At which biaxial strain in the (001) plane does the electronic permittivity of Cs4SnS4 (P-43m) come to 3.82, within 0.01? We answer this with PBEsol runs in VASP 6.6.1. The setup allows runs at 0, +1.2, +2.4 and +3.6 % and at no other settings.

We begin with +2.4 %, which yields 3.77.

The result lies below the target. To find out which way to go, we run at +1.2 % and get 3.82.

This meets the target of 3.82, so no further runs are needed.